For Ge (P4_32_12), which biaxial strain in the (100) plane gives a volume per atom of 20.342 Å³? A result within 0.080 Å³ counts. We find out with r2SCAN in VASP. Keep the available settings in mind. They are -1.5, 0, +1.5 and +3 %, and nothing in between.

First run: at +1.5 %, we get 21.418 Å³.

With the value too high, we look to what we know: stretching a crystal usually gives it more volume. This points to -1.5 %, which gives 20.340 Å³. The search ends here, after two runs, since this result meets the target within the tolerance.